Among 11 crystals that contain sulfur, one with a maximum zone-centre phonon frequency without LO shift of 189 cm⁻¹, within 9 cm⁻¹, was sought. The maximum zone-centre phonon frequency without LO shift was calculated for one candidate at a time with MACE at the MACE-MPA-0 level. For each candidate, the bulk modulus was determined in earlier calculations. These values are listed in the following table.

```
candidate	bulk modulus (GPa)
YTiSO6 (P312)	143
Ni2SeS (P-6m2)	119
Y4P2S3 (P-6m2)	70
CaTiSO2 (P4/mmm)	125
MoSnS4 (Imma)	34
Hg4Te2SeS (P2/m)	52
Mn2TeS (P-6m2)	33
Ge4TeSeS2 (C2/m)	59
GaCuS2 (P3m1)	67
CoNiRh4S8 (F-43m)	103
Mg2ScCuS4 (I-42m)	59
```

The selection is guided by earlier results for crystals that contain sulfur, in which a higher bulk modulus mostly went with a higher maximum zone-centre phonon frequency without LO shift.

A first calculation for Mg2ScCuS4 gave 328 cm⁻¹. The value exceeds the target. Accordingly, MoSnS4, whose bulk modulus is lower at 34 GPa, was calculated next and yielded 311 cm⁻¹. Since the last result was too high, a candidate with a lower bulk modulus was taken. For Mn2TeS (33 GPa), 185 cm⁻¹ was obtained. The target of 189 cm⁻¹ is thus met within the tolerance, and the search is concluded after three runs.